I looked for a crystal among 11 crystals of space group P-1 with a band gap of 3.38 eV within 0.20 eV, calculating one candidate at a time with r2SCAN in VASP.

Below is the mean atomic mass of each candidate, which is already known.

\begin{tabular}{lr}
\hline
candidate & mean atomic mass (u) \\
\hline
Mg2ZnNiF8 & 27.1 \\
Na5H7Se4O18 & 21.3 \\
Hf3SnO8 & 65.2 \\
Ca3CdC4O12 & 23.6 \\
Zr3HfSi8 & 56.4 \\
ScTaO4 & 48.3 \\
TaNb2WO8 & 56.5 \\
Zr7As4O8 & 56.1 \\
SiGeS4O12 & 23.4 \\
Zr7P4O8 & 46.9 \\
Zr7N4O8 & 43.3 \\
\hline
\end{tabular}

Earlier results for crystals of space group P-1 point to a rule that holds for most of them: a higher mean atomic mass goes with a smaller band gap. The candidates were picked on that basis.

The first candidate is Na5H7Se4O18, with a band gap of 4.24 eV. The value is too high, so a higher mean atomic mass is needed. Mg2ZnNiF8, at 27.1 u, gives 3.45 eV. So this crystal is the one that was wanted, and no further candidates need to be checked.